### Crystals that contain cadmium: a search by mean nearest-neighbour distance

Task: among 13 crystals that contain cadmium, find one with a mean nearest-neighbour distance of 2.802 Å, within 0.040 Å. Each candidate is calculated in turn with PBE in Quantum ESPRESSO. For every candidate, the mean atomic mass is already available:

```
candidate	structure	mean atomic mass (u)
Cd2SiO4	I4/mmm	45.27
LiCd	Fd-3m	59.67
ZnCd4O5	I4/mmm	59.50
K3Cd2Cl7	I4/mmm	49.19
Cd4Te3Se	Cm	113.93
Zn3Cd3TeSe3S2	P31m	80.17
Cd3Hg3Se2S4	P3m1	102.10
MnCd2NiS4	P3m1	58.34
GaInCd2O5	P6_3/mmc	54.37
ZnCdGe2P4	I-4	55.87
Cd2B2O5	P-1	36.27
RbCd3HgAs3	Pmm2	106.01
ZnCdSeS	Pmm2	72.21
```

We choose by mean atomic mass. For crystals that contain cadmium, a higher mean atomic mass has mostly gone with a larger mean nearest-neighbour distance.

First candidate: Cd3Hg3Se2S4. Result: 2.601 Å.

Below the target. The next candidate, Cd4Te3Se, has a higher mean atomic mass of 113.93 u. It gives 2.783 Å.

This crystal fits. The search stops here.